This search looks for the biaxial strain in the (001) plane at which the density of Ga3In5Se5S3 (Pm) equals 4.679 g/cm³, with a tolerance of 0.008 g/cm³. The calculations are done with PBE+D3 in SIESTA. Results can be obtained at 0, +1, +2 and +3 %, but not at intermediate settings.

Starting at 0 %, the calculation returns 4.847 g/cm³. The value so far is too high. Since stretching a crystal usually lowers its density, the next setting is +1 %. It gives 4.787 g/cm³.

A linear estimate from the last two results puts the target near +2.8 %. The closest setting available, +3 %, gives 4.684 g/cm³. With the target at 4.679 g/cm³, the result falls within the tolerance. The search therefore stops.